Let's find the share of S replaced by Se at which the mean nearest-neighbour distance of SnS2 (R-3m) hits 2.69 Å, within 0.01 Å. We use VASP 6.6.1 with rev-vdW-DF2 for each run. The settings we can run are 0, 33.3, 66.7, 91.7 and 100 %, and those are the only ones available to us.

A first run at 33.3 % gives 2.63 Å.

That is too low, and from one run we can't tell which way to go. So we try 0 % as well, which gives 2.59 Å.

The linear estimate from the last two runs is about 83.2 %. We take 91.7 %, the nearest setting we have, which gives 2.72 Å.

Putting a straight line through the last two results puts the target at roughly 70.5 %. The closest setting is 66.7 %, and there we get 2.67 Å.

The target lies between the results for 66.7 % and 91.7 %, which are neighbouring settings, but neither result is within the tolerance. The closest is 66.7 %, with 2.67 Å. A straight line between the two results reaches 2.69 Å at about 76.7 %.